We search 12 crystals that contain molybdenum for one whose effective electron mass equals 0.496 mₑ within 0.010 mₑ. Each candidate in turn gets a calculation with PBE in CP2K 2026.2. A relaxation with rev-vdW-DF2 precedes these calculations and supplies the structures.

The following table collects the minimum direct gap of the candidates, as earlier calculations give it.

| candidate | minimum direct gap (eV) |
|---|---|
| WMo3O12 (Pm) | 2.2 |
| WMo3S8 (P-6m2) | 1.5 |
| Mo4Te5Se3 (P3m1) | 0.8 |
| WMo3Se8 (P-6m2) | 1.3 |
| WMoO4 (P-6m2) | 1.3 |
| WMo2O6 (P3m1) | 1.3 |
| WMoO6 (P2_1/m) | 2.0 |
| WMoO6 (Pmc2_1) | 2.3 |
| WMo2Se2S4 (P3m1) | 0.9 |
| CrMoO6 (P2_1/m) | 1.6 |
| W3MoO8 (Imm2) | 1.4 |
| WMo3Te6S2 (Imm2) | 0.5 |

The choice follows a trend from earlier results for crystals that contain molybdenum: those with a larger minimum direct gap mostly have a larger effective electron mass.

A first calculation for CrMoO6 yields 1.652 mₑ.

Too high, so we pick a crystal with a smaller minimum direct gap, namely WMo3Te6S2 at 0.5 eV. It yields 0.488 mₑ.

This value meets the target of 0.496 mₑ, so the search has found its crystal.